Which of 8 crystals of space group I-42d that contain tellurium has a minimum direct gap of 1.12 eV, within 0.06 eV? We calculate the minimum direct gap for one candidate at a time with HSE06@PBE in GPAW. The structures were relaxed beforehand with PBEsol.

The mean atomic mass is already known for each candidate.

```
candidate	mean atomic mass (u)
LiAlTe2	72.28
LiGaTe2	82.97
AlAgTe2	97.51
AgInTe2	119.47
LiInTe2	94.24
MgCdTe2	97.98
SiTe2	94.43
GaAgTe2	108.20
```

A guide for crystals of space group I-42d that contain tellurium: when the mean atomic mass is higher, the minimum direct gap is mostly smaller. Earlier results show this.

MgCdTe2 is tried first. Its minimum direct gap is 2.34 eV.

The result exceeds the target, so a higher mean atomic mass is needed. AgInTe2 has 119.47 u and gives 0.88 eV.

The value is too low. Next comes GaAgTe2, whose mean atomic mass is lower, at 108.20 u. It gives 1.10 eV.

So this crystal is the one. The search took three runs.